Calculations with VASP at the rVV10 level are applied to 9 crystals of space group P-43m, one at a time, to find a crystal whose lattice parameter a is 4.55 Å within 0.07 Å.

The following table records the mean atomic mass, already known for every candidate.

| candidate | mean atomic mass (u) |
|---|---|
| Mg3Sb2As4 | 68.46 |
| Mg3Sb2P4 | 48.93 |
| In4Sb3N | 104.82 |
| In4P3N | 70.78 |
| YAl3N4 | 28.23 |
| GaAl3N4 | 25.84 |
| In4As3N | 87.26 |
| ScAl3N4 | 22.74 |
| TiAl3N4 | 23.11 |

Earlier results for crystals of space group P-43m point to a common trend: where the mean atomic mass is higher, the lattice parameter a is mostly larger as well. This relation guided the choice of candidates.

The first candidate is In4Sb3N, whose lattice parameter a comes out as 6.27 Å.

The value lies above the target, which points to a candidate whose mean atomic mass is lower. For Mg3Sb2P4, with 48.93 u, the result is 6.19 Å.

Too high a result leads next to ScAl3N4, whose mean atomic mass of 22.74 u is lower, and the calculation gives 4.54 Å.

The crystal thus satisfies the requirement, and the search concluded after three runs.